The question is which of 11 sheets that contain bismuth has a minimum direct gap of 0.79 eV, within 0.05 eV. The minimum direct gap is calculated for one candidate at a time with PBE+D3(BJ) in VASP. For reference, mean nearest-neighbour distance is listed below for all candidates, taken from calculations made earlier.

\begin{tabular}{lrr}
\hline
candidate & form & mean nearest-neighbour distance (Å) \\
\hline
Bi2TeSe2 & turned 180°, Se over Te & 2.943 \\
Bi2Sb2Te4SeS & single layer & 2.932 \\
InBiS3 & single layer & 2.670 \\
Bi2SeS2 & single layer & 2.794 \\
Bi2Sb4Te6Se3 & single layer & 2.986 \\
BiSbSe3 & parallel, Se over a deeper Se & 2.862 \\
BiAsTe2Se & single layer & 2.910 \\
Bi2S3 & parallel, S over Bi & 2.776 \\
BiSbTe2Se & turned 180°, Te over Sb & 3.011 \\
NaBiCl4 & single layer & 2.730 \\
AlBiS3 & single layer & 2.421 \\
\hline
\end{tabular}

For sheets that contain bismuth, earlier results indicate that the minimum direct gap is mostly smaller when the mean nearest-neighbour distance is larger. This trend was applied when selecting candidates.

A first calculation for BiSbTe2Se yields 0.56 eV. Too low a value is found, so the search moves to a smaller mean nearest-neighbour distance. For Bi2TeSe2, with 2.943 Å, 0.79 eV is obtained. The search is complete at this point. The crystal sought is this one, found after two runs.